## A worked search: the Grüneisen parameter of crystals of two elements

In this example we had 12 crystals of two elements and wanted to find one with a Grüneisen parameter of 1.70, within 0.05. We calculated the Grüneisen parameter with PET-OMAD-S in UPET, one candidate at a time.

The following table shows the bulk modulus for each candidate, taken from earlier calculations.

<table>
<tr><th>candidate</th><th>bulk modulus (GPa)</th></tr>
<tr><td>NbZn3 (Cu3Au type)</td><td>133</td></tr>
<tr><td>AlOs (CsCl type)</td><td>237</td></tr>
<tr><td>NaCl (rock salt)</td><td>25</td></tr>
<tr><td>MgCu2 (cubic Laves)</td><td>95</td></tr>
<tr><td>SrCa (P4/mmm)</td><td>14</td></tr>
<tr><td>Ta3V (Fm-3m)</td><td>171</td></tr>
<tr><td>GaSb (wurtzite)</td><td>48</td></tr>
<tr><td>CdS (P6_3mc)</td><td>60</td></tr>
<tr><td>AlAg (Pmmn)</td><td>99</td></tr>
<tr><td>Ga2S3 (Cc)</td><td>33</td></tr>
<tr><td>Li5Mg3 (Cmmm)</td><td>22</td></tr>
<tr><td>Ni4W (I4/m)</td><td>240</td></tr>
</table>

Our choice was guided by earlier results for crystals of two elements. In those, a higher bulk modulus had mostly come with a larger Grüneisen parameter.

1. As the first candidate we took GaSb. The result was 0.74.
2. The result was below the target. We therefore picked Ta3V, with a higher bulk modulus of 171 GPa, and got 1.78.
3. The result was above the target. We therefore picked NbZn3, with a lower bulk modulus of 133 GPa, and got 2.09.
4. Against the rule of thumb, NbZn3 took us further from the target. This showed that the bulk modulus alone did not decide the result, and the search went on. We were above the target. Following the rule of thumb, we tried MgCu2, whose bulk modulus of 95 GPa is lower. The result was 1.70.

This crystal met the target of 1.70 within the tolerance, so we stopped.